# Finding the share of Ta replaced by Nb that gives Ta2Se3 (P2_1/m) the right lattice parameter b

To settle which share of Ta replaced by Nb yields a lattice parameter b of 3.371 Å for Ta2Se3 (P2_1/m), within 0.001 Å, a series of PBEsol calculations was run in VASP. Because runs can only be performed at 0, 25, 50, 75 and 100 %, the question comes down to choosing among these settings.

To begin with, a run at 100 % gives 3.376 Å. The search began at the edge of the range, where the result turned out too high. That narrowed the options to settings on one side only, and the following run, with 75 %, gives 3.373 Å. A straight line through the last two runs reaches the target at about 58 %. The nearest available setting is 50 %, which gives 3.371 Å. With that, the target of 3.371 Å is met within the tolerance, and three runs turned out to be enough.